# Finding a target mean nearest-neighbour distance among crystals that contain tungsten

Which of 12 crystals that contain tungsten has a mean nearest-neighbour distance of 2.43 Å, within 0.01 Å? The mean nearest-neighbour distance is calculated with PBE+D3(BJ) in GPAW, one candidate at a time.

Each candidate is listed below with its known mean atomic mass.

| candidate | structure | mean atomic mass (u) |
|---|---|---|
| WMoTeS3 | P3m1 | 83.9 |
| NbWSe2S2 | Pm | 83.1 |
| W4Se3S5 | Pm | 94.4 |
| WMoTeSe3 | Pmc2_1 | 107.4 |
| TiWSe2S2 | P-6m2 | 75.6 |
| HfW2SnS8 | Pmm2 | 76.8 |
| TaRe2WTe8 | Pm | 146.5 |
| NbWSeS3 | Pmm2 | 75.3 |
| W3MoS8 | Pm | 75.3 |
| ReWMo2S8 | Pm | 68.2 |
| WSnTeS3 | P-6m2 | 87.7 |
| RuWAs2Cl2 | P-6m2 | 84.3 |

Earlier results for crystals that contain tungsten show that those with a higher mean atomic mass mostly have a larger mean nearest-neighbour distance. This guides the choice of candidate.

For WMoTeSe3, the first candidate, the mean nearest-neighbour distance is 2.56 Å. The result is too high. We turn to a lower mean atomic mass and choose NbWSe2S2 (83.1 u). It yields 2.47 Å. Too high. The next candidate should have a lower mean atomic mass. NbWSeS3, at 75.3 u, gives 2.44 Å. This meets the target of 2.43 Å, so the search ends here.